We looked for a shear modulus of 59 GPa, within 3 GPa, among 9 crystals that contain tin. One candidate at a time was calculated with PET-MAD-S 1.6 in UPET 0.3.1. Previous calculations give the volume per atom of all candidates. They are summarised in the table that follows.

| candidate | structure | volume per atom (Å³) |
|---|---|---|
| NaSnIBr2 | P4/mmm | 40.998 |
| Si4GeSn3 | P2 | 25.567 |
| HgSnN2 | R3m | 16.337 |
| Cs2SnBr3Cl3 | R-3m | 34.426 |
| Nb6SnPb | Pm-3 | 18.987 |
| CuAg5Sn2 | Pm | 18.074 |
| Rh2IrSn | I4/mmm | 15.118 |
| Zn4Si2GeSnN8 | P1 | 11.304 |
| Sn2Te2SeS | Pm | 29.597 |

For crystals that contain tin, earlier results indicate that the shear modulus is mostly lower where the volume per atom is larger. The choice of candidates follows this trend. The first candidate was Si4GeSn3, with a shear modulus of 35 GPa. The last result fell short of the target. We therefore moved to a smaller volume per atom and calculated Nb6SnPb (18.987 Å³), obtaining 58 GPa. It is therefore the crystal that was looked for. The search required two runs.